The task is to determine the strain along [1-100] under uniaxial stress that brings the transverse strain of Co3Si (P6_3/mmc) to -0.35 % within 0.08 %. All runs use PBEsol in the unnamed code. The set of permitted settings is -3, -1.5, +1.5 and +3 %. Runs outside this set are not possible.

At -1.5 %, the first result is 0.41 %. The current value is too high. Since a crystal that is stretched in one direction usually shrinks across it, the next run uses +3 %. It gives -0.75 %. The last two runs, joined by a straight line, give an estimate of about +1.4 %. The next run is at +1.5 %, the nearest setting available, and gives -0.38 %. The result meets the target of -0.35 % within tolerance. The search ends after three runs.